### Target density within a group of crystals that contain sulfur

Question: which of 8 crystals that contain sulfur has a density of 6.89 g/cm³, within 0.10 g/cm³? The density is calculated with PBE in GPAW 26.7.0, one candidate at a time.

The table lists the mean atomic mass of all candidates, known beforehand.

| candidate | structure | mean atomic mass (u) |
|---|---|---|
| Hf3P2SeS2 | Amm2 | 92.6 |
| NaLi4Tl3S4 | P-43m | 66.0 |
| Ga3InGe2S8 | C222 | 51.8 |
| HfZnTl2S4 | C2/m | 97.6 |
| Pb5SeS4 | C2/m | 124.3 |
| BaPbBiSbS6 | Cm | 86.8 |
| Hg6SeS5 | C2/m | 120.2 |
| NaBiS2 | R-3m | 74.0 |

Earlier results for crystals that contain sulfur show that a higher mean atomic mass mostly goes with a higher density. This guides the choice.

1. NaBiS2 is calculated first. It gives 5.03 g/cm³.
2. Too low, so the search moves to a higher mean atomic mass. HfZnTl2S4 has 97.6 u and gives 6.84 g/cm³.

That matches 6.89 g/cm³. Search done after two runs.